This memo tracks a search on Sc2PBr (P4/mmm). The pressure is varied until the volume per atom is 17.946 Å³ within 0.090 Å³. All runs use PBEsol in GPAW. The calculations cover 0, 4, 8 and 12 GPa. No other settings are available.

We begin at 8 GPa and get 16.670 Å³. Current result: too low. From physics, pressure lowers the volume per atom. So the search moves to 0 GPa. Result: 17.988 Å³. The target was 17.946 Å³. This result is within the tolerance, so the search stops.